## Selection of crystals of two elements by quasiparticle mass enhancement

The objective is to find, among 11 crystals of two elements, a crystal whose quasiparticle mass enhancement is 1.879 within 0.020. Each candidate is calculated separately with PBEsol+DMFT in w2dynamics. Structural relaxation was carried out in advance with r2SCAN, not with the method used for the values reported here. The DMFT results are for the paramagnetic state at 600 K. Values of the maximum lasting d-shell moment from earlier calculations are available for all candidates and are tabulated below.

| candidate | max. lasting moment of a d shell (μB) |
|---|---|
| V7Ir (I4/mmm) | 0.3 |
| NbN (rock salt) | 0.1 |
| Hf2Co (I4/mcm) | 0.1 |
| NbSi2 (Cmcm) | 0.1 |
| Ti3Al (Cu3Au type) | 0.2 |
| PdSn (NiAs type) | 0.0 |
| AlNi3 (Cu3Au type) | 0.2 |
| Nb2N (P-31m) | 0.0 |
| Co3C (R-3c) | 0.5 |
| Cr2C (I4/mcm) | 0.2 |
| TiAl2 (Cmcm) | 0.2 |

For crystals of two elements, earlier results indicate that the quasiparticle mass enhancement is mostly larger where the maximum lasting d-shell moment is larger. This trend is used to select the next candidate.

The search begins with Hf2Co. Its quasiparticle mass enhancement is calculated as 1.117. Since the result falls short of the target, the next candidate should have a larger maximum lasting d-shell moment. This is Co3C (0.5 μB), which gives 1.887. This crystal matches the target of 1.879 within the tolerance. The search ends after two runs.